## Finding the biaxial strain in the (001) plane that gives Cu3PS4 (Pm) a target volume per atom

We want to find the biaxial strain in the (001) plane at which Cu3PS4 (Pm) has a volume per atom of 17.036 Å³, to within 0.030 Å³, using PBEsol in Quantum ESPRESSO 7.5. Runs are only possible at the following settings: -1.6, -0.8, 0, +0.8 and +1.6 %.

The search begins at 0 %, where the value is 16.954 Å³. Our current value is too low. Physics points the way here: stretching a crystal usually gives it more volume. Following that, we moved to +1.6 % and obtained 17.250 Å³.

A linear estimate based on the last two runs suggests about +0.44 %, so the next run is at +0.8 %, which comes out at 17.098 Å³. No available setting gives a result within the tolerance. The target, 17.036 Å³, falls between what 0 % and +0.8 % produce, and these two are neighbours in the range. Of them, +0.8 % comes closest at 17.098 Å³. Interpolating linearly between the two results puts the target at roughly +0.46 %.